The aim here is to find the biaxial strain in the (001) plane for which Fe3Ni (C2/m) has a density of 8.048 g/cm³, to within 0.007 g/cm³. Calculations were carried out with SevenNet 0.13.0 at the SevenNet-0 level. Runs are available at -1.6, -0.8, 0, +0.8 and +1.6 % and at no other settings.

We began at 0 %, which yields 8.073 g/cm³. Given that stretching a crystal usually lowers its density, and that the value found so far is too high, the search continues at +1.6 %. The result there is 8.020 g/cm³.

The last two values, joined by a straight line, point to about +0.75 %. Since +0.8 % is the closest available setting, it was used next and gives 8.044 g/cm³. This meets the target within the tolerance, and the search is therefore complete.